Among 15 films that contain oxygen, a crystal with an electron affinity of 3.07 eV is sought, within a tolerance of 0.10 eV. Each candidate is calculated in turn, with revPBE in GPAW. The geometries were not relaxed in these calculations but taken from an earlier relaxation with PBE. The table below lists the band gap of the candidates, taken from previous calculations.

\begin{tabular}{lrrr}
\hline
candidate & crystal structure & film & band gap (eV) \\
\hline
MgZnO2(11-20) & P3m1 & 6.6 Å & 2.3 \\
GeO2(100) & rutile & 20.1 Å & 1.5 \\
Mg3ZnO4(100) & I4/mmm & 10.7 Å & 2.4 \\
YClO(100) & P4/nmm & 9.8 Å & 4.3 \\
Zr2SnO6(010) & – & 8 Å, Sn at the surface & 1.7 \\
SrCO3(110) & Pnma & 11.2 Å & 3.5 \\
ZrO2(100) & P4\_2/nmc & 3.6 Å & 3.6 \\
MgSiO3(100) & C2/m & 18.8 Å & 4.5 \\
Ta2O5(100) & Pmmn & 9.7 Å & 2.1 \\
Zr2HfO6(010) & – & 8 Å, Hf at the surface & 1.9 \\
Al2O3(100) & C2/m & 11.6 Å & 4.4 \\
Rh2O3(0001) & R-3c & 9.4 Å & 0.5 \\
YAlO3(11-20) & – & 11 Å, O at the surface & 4.1 \\
HfTiO4(001) & P2/c & 10.2 Å & 2.1 \\
SiO2(110) & C222\_1 & 4.4 Å & 5.9 \\
\hline
\end{tabular}

In earlier work on films that contain oxygen, crystals with a larger band gap have mostly shown a smaller electron affinity. The next candidate is chosen with this in mind.

1. First, SiO2(110) was calculated, giving 2.05 eV.
2. The value lies below the target. The next calculation was for MgSiO3(100), which has a smaller band gap (4.5 eV), and the result was 3.06 eV.

With a result of 3.06 eV, MgSiO3(100) lies within the tolerance. In total, two runs were needed.